Aim of these runs: find the pressure at which the minimum optical phonon frequency of PbF2 (fluorite) comes to 206.66 cm⁻¹ within 5.00 cm⁻¹. Method: PBEsol, program: Quantum ESPRESSO 7.5. I can only run the calculations at 0, 5, 10, 15 and 20 GPa.

Run 1, at 0 GPa, gives 109.19 cm⁻¹. My first run was at one end of the range of settings, and its value came out too low. That leaves only settings on one side, so I ran 5 GPa next. It gives 142.44 cm⁻¹. From a straight line through the last two runs the target should lie at about 14.7 GPa. At 15 GPa, the closest I can use, I get 187.63 cm⁻¹. Taking the last two points as a straight line puts the target at roughly 19.2 GPa, so I go to 20 GPa, the nearest setting. It gives 205.01 cm⁻¹. That is inside the tolerance, and I need no further runs.